Runs with PET-OMat-S in UPET 0.3.1 determine at which thickness of a film with (11-20) faces the mean nearest-neighbour distance of CoRh (WC type) comes to 2.5094 Å, within 0.0030 Å. No settings other than 4, 5.3, 6.6 and 8 Å are available for runs.

At 4 Å the result is 2.4379 Å.

Because the first run, at the end of the range, already came out too low, the search moves to the remaining side and continues with 6.6 Å: 2.5027 Å.

Not far enough yet. A run further on, at 8 Å, yields 2.5097 Å.

This is within the tolerance. The search is complete after three runs.